Target: a density of states near the Fermi level of 0.409 states/eV per atom, within 0.040 states/eV per atom. Candidates: 11 crystals that contain zirconium. Method: PBEsol in SIESTA, one calculation at a time. Known beforehand: the mean atomic mass of every candidate.

| candidate | structure | mean atomic mass (u) |
|---|---|---|
| ZrNbNi2 | Pm | 75.4 |
| Zr2HfCr | Pmmm | 103.2 |
| Zr3CN2 | P-3m1 | 52.3 |
| ZrCr2 | cubic Laves | 65.1 |
| ZrTa2 | I4/mmm | 151.0 |
| ZrSb2O | Cmmm | 87.7 |
| ZrS | NiAs type | 61.6 |
| ZrAg | Cmcm | 99.5 |
| Zr3Ge4Sn2C | Imm2 | 81.4 |
| ZrTaC2 | P4/mmm | 74.0 |
| Ba2ZrTaO6 | Fm-3m | 64.3 |

In crystals that contain zirconium, the density of states near the Fermi level is mostly higher where the mean atomic mass is higher. Earlier results show this, and we use it to choose.

1. The first candidate is ZrTa2. Its density of states near the Fermi level comes out at 1.286 states/eV per atom.
2. The result is above the target. So the next pick is ZrAg, with a lower mean atomic mass of 99.5 u. It gives 0.936 states/eV per atom.
3. Since the result is too high, the next candidate has a lower mean atomic mass. This is ZrCr2, with 65.1 u. Its result: 0.648 states/eV per atom.
4. Too high. Next comes a crystal with a lower mean atomic mass, Zr3CN2 (52.3 u). Result: 0.295 states/eV per atom.
5. A straight line through the last two results puts the target at a mean atomic mass of about 56.4 u. Of the candidates left, ZrS comes nearest, at 61.6 u. It gives 0.395 states/eV per atom.

This meets the target: ZrS, with 0.395 states/eV per atom. It took five runs.